CoSi2 (fluorite): search over strain along [111] under uniaxial stress for a target Fermi velocity

Task: find the strain along [111] under uniaxial stress at which the Fermi velocity of CoSi2 (fluorite) reached 7.46 ×10⁵ m/s, within 0.01 ×10⁵ m/s. Calculations were run with PBEsol in VASP 6.6.1. Settings available for the runs: -3, -2, -1 and 0 %. Nothing in between could be run.

The series began at 0 %, with a result of 7.52 ×10⁵ m/s. The result of the first run, made at an end of the range of settings, was too high. That left only the settings on one side. -2 % was tried next and gave 7.46 ×10⁵ m/s. The search ended here, since the result was inside the tolerance. Total: two runs.